The task: find one of 10 crystals that contain sulfur whose Debye temperature is 382.73 K, within 7.00 K. We calculate candidates one by one with r2SCAN in VASP 6.6.1.

The mean atomic mass of every candidate is already known. The table lists it.

| candidate | structure | mean atomic mass (u) |
|---|---|---|
| Pb4Te3S | Pm-3m | 155 |
| Mg3Be2Se4S | I-4m2 | 44 |
| CuInS2 | P-4m2 | 61 |
| TlAgS2 | I-42d | 94 |
| Hg6Se5S | R3 | 136 |
| AlAgS2 | P3m1 | 50 |
| Cd3SeS2 | Imm2 | 80 |
| Ca4Se3S | Pm-3m | 54 |
| Cd4TeSeS2 | Pm | 90 |
| MgS | zinc blende | 28 |

The choice follows a trend from earlier results for crystals that contain sulfur: a higher mean atomic mass mostly comes with a lower Debye temperature. We start with Hg6Se5S. The result is 143.28 K. This is too low. So we pick a crystal with a lower mean atomic mass: Mg3Be2Se4S, with 44 u. It gives 332.16 K. Below the target. Next comes MgS, with a lower mean atomic mass of 28 u. It gives 381.43 K. So this crystal is the one we want. The search ends.